We want to find, among 13 crystals that contain hydrogen, a crystal with a refractive index of 2.8, allowing 0.1 either way. The refractive index is calculated one candidate after another with PBEsol in VASP 6.6.1. For each candidate, the band gap has been calculated before, and we gather these values in the table below.

```
candidate,band gap (eV)
Na2BH4ClO4 (P4/nmm),4.638
Li4AsH (I4_1/a),0.876
Li8PH2N (I-4),1.433
InH3O3 (P6_3/m),2.532
BaSr5H3N3 (P31m),1.860
Ca2H3NO6 (P-62m),2.726
NaLi3H4 (Pm-3m),3.254
Li4PH (I4_1/a),1.075
ZnH2SO5 (P-1),4.430
Mg3BiH3 (Pm-3m),1.027
Mg3H2Cl4 (I4/mmm),3.708
K2MgH2F2 (I4/mmm),4.543
BaH2 (Pnma),2.534
```

Earlier results for crystals that contain hydrogen show that band gap and refractive index mostly move in opposite directions, so that a larger band gap tends to go with a smaller value of refractive index. We use this to guide the choice among the candidates.

The first candidate is InH3O3, and its refractive index comes out as 1.8.

This is too low, so we turn to a crystal with a smaller band gap: Li4AsH, whose band gap is 0.876 eV. It gives 2.7.

With this result the search ends, since the crystal matches the target of 2.8.